Question for this entry: at which biaxial strain in the (001) plane does the band gap of Ba8Sb4H2O (I4/mmm) come to 0.83 eV (within 0.02 eV)? I answer it with RPBE runs in SIESTA. The crystal structures had been relaxed with PBEsol before these calculations. The settings open to me are -2.4, -1.2, 0, +1.2 and +2.4 %, and nothing else.

Starting at 0 %, I get 0.91 eV. That is too high, and one run does not tell me which way to go, so I made a second run at -1.2 %. It gives 0.82 eV.

That matches 0.83 eV within tolerance. Done. For exactly 0.83 eV, interpolation between runs gives a setting of about -1.07 %.